Runs with PET-OMat-S+D3(BJ) in UPET are used to find the strain along [001] under uniaxial stress at which HfSeS (P2/m) has a transverse strain of 0.206 %, to within 0.020 %. Calculations are available only at the following settings: -1, -0.5, +0.5 and +1 %.

The first setting tried is −0.5 %, and the value there is 0.099 %. The next run uses −1 % and gives 0.193 %. This choice follows from the value so far being too low, since a crystal that is stretched in one direction usually shrinks across it. This is within the tolerance, and the search ends after two runs.